At which share of P replaced by N does the longitudinal speed of sound of InP (zinc blende) come to 5.082 km/s, within 0.030 km/s? Calculations with PBE in VASP 6.6.1 answer this. Runs are available only at the following settings: 0, 25, 50, 75 and 100 %.

A first run at 0 % yields 4.707 km/s. A first run at the edge of the range gave too low a value. There is nothing further out to try, so the search moves inward to 50 %, which yields 4.863 km/s. The direction was right, but the step was too small. At 100 %, further along, the result is 5.338 km/s. A straight line through the last two runs reaches the target at about 73 %. The nearest available setting is 75 %, which gives 5.066 km/s. The result lies within the tolerance, and the search is finished.